The aim was to find the biaxial strain in the (0001) plane at which the mean nearest-neighbour distance of Si4GeSn2C5 (P3m1) reached 1.9794 Å, within 0.0010 Å. Calculations with rev-vdW-DF2 in VASP 6.6.1 were used. Runs were possible only at -3, -2, -1 and 0 %.

At 0 %, the first run gave 1.9990 Å. The last value came out too high. As stretching a crystal usually moves its atoms apart, the appropriate side was clear, and -2 % produced 1.9869 Å.

A straight line through the last two runs reached the target at about -3.2 %. The nearest available setting, -3 %, gave 1.9794 Å. The run at -3 % gave 1.9794 Å, which met the target of 1.9794 Å. In total, three runs were made.